**Finding the biaxial strain in the (11-20) plane that gives InGaZnO4 (R3m) a chosen density**

Target: a density of 6.21 g/cm³ for InGaZnO4 (R3m), within 0.01 g/cm³. The setting to vary is the biaxial strain in the (11-20) plane. All runs use MACE-MPA-0 in MACE 0.3.16. Settings are fixed in advance. They are -3, -2, -1 and 0 %, and runs are possible at these only.

The first run is at 0 %. It gives 6.10 g/cm³. So far the result is too low. Since stretching a crystal usually lowers its density, the search moves to −1 %. That run gives 6.16 g/cm³. The last two runs define a straight line. It meets the target near −1.8 %. The run is made at −2 %, the nearest setting, and gives 6.21 g/cm³. This is within the tolerance. The search ends.

This table repeats each run described above. The rows keep the original order.

\begin{tabular}{lr}
\hline
strain (\%) & density (g/cm³) \\
\hline
0 & 6.10 \\
-1 & 6.16 \\
-2 & 6.21 \\
\hline
\end{tabular}